**Searching among crystals of three elements for a chosen elastic constant C44**

There are 11 crystals of three elements to choose from, and the target is an elastic constant C44 of 39.9 GPa, within 5.0 GPa. Each candidate gets its own MACE-MPA-0 calculation in MACE. As a starting point, here is the volume per atom of each candidate from earlier calculations.

```
candidate            volume per atom (Å³)
Sc5FeSb3 (P6_3/mcm)                21.473
CaSiGe (R3m)                       22.750
Al2NiCu (P4/mmm)                   12.486
Ni3CuSn2 (P-6m2)                   14.380
TaMo7N8 (P3m1)                     10.131
ZrZnF6 (Fm-3m)                     17.163
AlPtW6 (Pm-3)                      15.671
Y2Sc3N5 (I4/mmm)                   12.955
NaBiSe2 (R3m)                      35.318
Ni2RuSn (Heusler)                  13.898
Cd5Te4Se (I-4m2)                   35.410
```

Among crystals of three elements, a larger volume per atom has mostly gone together with a lower elastic constant C44 in earlier results, and that pattern guides the search. A calculation for Ni2RuSn opens the search and yields 84.5 GPa. Above the target, then. Next in line is CaSiGe, chosen for its larger volume per atom of 22.750 Å³, and it gives 40.1 GPa. That matches the target of 39.9 GPa, so this crystal is the one sought.